Strain along [010] under uniaxial stress as a control on the minimum direct gap of K3Ca2SbO6 (Fddd)

At which strain along [010] under uniaxial stress does the minimum direct gap of K3Ca2SbO6 (Fddd) reach 2.942 eV, within 0.005 eV? We answer this with PBEsol calculations in VASP 6.6.1. The calculations can be set up for the following settings and no others: -3.6, -2.4, -1.2 and 0 %.

Starting at −3.6 % gives 3.008 eV. The first result, taken at an end of the range, was too high. This leaves only one direction open. Running with −2.4 % gives 2.977 eV. A straight line through the last two points hits the target at about −1.0 %. At −1.2 %, the closest available, we obtain 2.944 eV. The value is close enough to the target, so the search ends after three runs.

The table gives each of these runs in the order in which they were carried out.

| strain (%) | minimum direct gap (eV) |
|---|---|
| −3.6 | 3.008 |
| −2.4 | 2.977 |
| −1.2 | 2.944 |